Determination of the pressure that yields a target lattice parameter a in HfTiMo2O8 (P2/m)

Calculations with r2SCAN in the unnamed plane-wave code are used to find the pressure at which the lattice parameter a of HfTiMo2O8 (P2/m) is 4.6242 Å, within 0.0030 Å. Runs can be performed at 0, 2.5, 5 and 7.5 GPa and at no other settings.

At 0 GPa, the first calculation yields 4.6773 Å. The current value is too high. It is known that pressure usually shortens the lattice parameters. The search therefore moves to 2.5 GPa, which yields 4.6594 Å. The straight line through the two most recent results meets the target at roughly 7.4 GPa. At 7.5 GPa, the nearest setting that can be used, the calculation gives 4.6248 Å. This value meets the target of 4.6242 Å within the tolerance, and no further run is needed.